**Minimum direct gap of Al3As2P (P3m1) and the biaxial strain in the (0001) plane required for a given value**

This entry determines, by calculations with PBE+D3(BJ) in GPAW, the biaxial strain in the (0001) plane that brings the minimum direct gap of Al3As2P (P3m1) to 2.33 eV within 0.01 eV. Only the settings -2.4, -1.2, 0, +1.2 and +2.4 % may be used for the runs.

At +2.4 %, the starting point, the result is 1.76 eV. The search began at the end of the range. That first value was too low. So the remaining settings all lie on one side. Next comes 0 %, which gives 2.19 eV. A straight line through the last two runs reaches the target at about -0.8 %. The nearest available setting, -1.2 %, gives 2.29 eV. The previous step moved towards the target without reaching it. Continuing to -2.4 % yields 2.32 eV. That result lies within the tolerance, and the search is complete.